At what pressure is the volume per atom of MgZnSe2 (R3m) equal to 22.958 Å³, within 0.100 Å³? We answer with PBEsol runs in Quantum ESPRESSO 7.5. Only the settings 0, 1.5, 3, 4.5 and 6 GPa can be used for runs.

At 4.5 GPa, the first run gives 22.532 Å³. So far the result is too low, and pressure lowers the volume per atom. This points to 1.5 GPa, which gives 23.548 Å³.

By a straight line through the last two runs, the target lies at about 3.2 GPa. Running 3 GPa, the closest available, yields 23.011 Å³. Within tolerance at 3 GPa, with 23.011 Å³. Total: three runs.